Runs with PET-OMat-S in UPET 0.3.1 are used to determine the biaxial strain in the (100) plane at which TaNb2Ru9 (Cmmm) has a volume per atom of 15.122 Å³, within 0.020 Å³. Calculations are available only at -0.8, 0, +0.8 and +1.6 %.

At 0 %, the first calculation gives 14.821 Å³.

At this stage the result is too low. It is known that stretching a crystal usually gives it more volume, so the search moved to +0.8 %, which gave 14.976 Å³.

The last two runs, joined by a straight line, reach the target at approximately +1.55 %. The next run is therefore at +1.6 %, which gives 15.133 Å³.

This lies within the tolerance, so the search ends here.